Dependence of the band gap of LiC (Immm) on biaxial strain in the (001) plane

Calculations with HSE06@PBE in GPAW 26.7.0 are used to find the biaxial strain in the (001) plane that gives LiC (Immm) a band gap of 4.52 eV, with a tolerance of 0.02 eV. All structures used here had previously been relaxed with PBE. Runs are available at -2, -1, 0, +1 and +2 % and at no intermediate or further settings.

The first run, at -1 %, gives 4.57 eV.

The value is above the target, and the direction of change is not yet known, so a second run is done at 0 %, giving 4.65 eV.

From the last two runs, a linear estimate gives roughly -1.6 %. The next run is therefore at -2 %, the nearest possible setting, and gives 4.49 eV.

The search ends without a setting that fits. Between -2 % and -1 %, two neighbouring settings, the result passes 4.52 eV, yet neither is close enough. The best is -2 % at 4.49 eV. Interpolating linearly gives about -1.6 % for the target.